The question is at which pressure the lattice parameter a of PdTe2 (CdI2 type) reaches 4.030 Å, within 0.001 Å, and PBEsol calculations in VASP are used to find it. Runs are only possible at 0, 0.5, 1 and 2 GPa, so the answer has to come from one of those settings.

A first calculation at 0 GPa comes out at 4.039 Å. The value so far is too high, and since pressure usually shortens the lattice parameters, the next setting to try is 0.5 GPa, which gives 4.032 Å. The last step went the right way but not far enough, so the next run is further on at 1 GPa, giving 4.026 Å. Both 0.5 GPa and 1 GPa were run, and the target of 4.030 Å sits between their results, but neither is close enough to count. Of the two, 0.5 GPa is closer at 4.032 Å. Drawing a straight line between the two results gives an estimate of about 0.67 GPa.